Using PBE in the unnamed code, we searched for the biaxial strain in the (0001) plane at which MnRuAs (P-62m) has a maximum atomic spin moment of 3.537 μB, within 0.007 μB. Only -3, -2, -1 and 0 % are available as settings for the runs.

Starting at -2 %, we obtain 3.516 μB.

The value falls short of the target. A second run at -1 % gives 3.553 μB. The search ended without a setting that meets the tolerance. The results for the neighbouring settings -2 % and -1 % bracket the target of 3.537 μB, yet both miss it. -1 % comes closest, at 3.553 μB. A linear fit between the two points crosses the target at about -1.4 %.